Among 11 crystals that contain gallium, one with a mean nearest-neighbour distance of 1.95 Å, within 0.01 Å, is sought. Calculations with RPBE in SIESTA 5.4.2 are run one candidate at a time. The following table lists the candidates with their mean atomic mass, known beforehand.

```
candidate,structure,mean atomic mass (u)
AlGaCO,P3m1,31
Zn4GaCdOs2,R-3m,103
La2GaCd,Amm2,115
Ga2Pt,antifluorite,112
MgZn4GaOs2,R-3m,92
AlGa3Sb4,P3m1,90
Ga4SbP3,Amm2,62
Ga2Au,antifluorite,112
Ga6InSb7,R3m,99
LaAlGaAu3,P2/m,138
Ga3InSb4,P-43m,101
```

We choose candidates using a trend in earlier results for crystals that contain gallium. In these, the mean nearest-neighbour distance is mostly larger when the mean atomic mass is higher.

For Ga6InSb7, the first candidate, the calculated mean nearest-neighbour distance is 2.75 Å. Too high. A crystal with a lower mean atomic mass is next. AlGaCO has 31 u and gives 1.95 Å. This crystal meets the target. The search took two runs.